# Screening of crystals that contain boron by minimum direct gap

Among 8 crystals that contain boron, one with a minimum direct gap of 2.30 eV, within 0.40 eV, was sought. Each candidate was calculated in turn with G0W0@PBE in VASP. The crystal structures had been relaxed with LDA beforehand. The table below lists the known mean atomic mass of each candidate.

```
candidate          mean atomic mass (u)
In3BN4 (Cm)                        51.4
BN (wurtzite)                      12.4
AlB3P4 (P-43m)                     22.9
In3BN4 (P3m1)                      51.4
GaB2PN2 (P3m1)                     25.1
BN (zinc blende)                   12.4
BSb (zinc blende)                  66.3
AlBN2 (P3m1)                       16.5
```

Among crystals that contain boron, earlier results had shown that the minimum direct gap was mostly smaller where the mean atomic mass was higher. The candidates were picked with this in mind.

BN (zinc blende) came first and gave a minimum direct gap of 11.17 eV.

Too high, so the search moved to a higher mean atomic mass, choosing In3BN4 (Cm) at 51.4 u. It gave 0.55 eV.

Being too low, the result pointed to a lower mean atomic mass. GaB2PN2 (25.1 u) was calculated next and gave 2.43 eV.

The crystal sought had been found, after three runs.